Tuning the lattice parameter c of LiBC (P6_3/mmc) by pressure

The target is a lattice parameter c of 6.9933 Å for LiBC (P6_3/mmc), with a tolerance of 0.0200 Å. We vary the pressure and compute each setting with PW91 in GPAW 26.7.0. We restrict the calculations to the settings 0, 3, 6 and 12 GPa, since the setup admits no others.

We start at 0 GPa and obtain 7.0844 Å.

So far the value is too high. We know that pressure usually shortens the lattice parameters. The next run therefore uses 6 GPa and returns 6.8853 Å.

From a linear estimate through the last two points, the target lies at about 2.7 GPa. At the nearest setting, 3 GPa, we find 6.9806 Å.

This lies within the tolerance, and the search ends after three runs.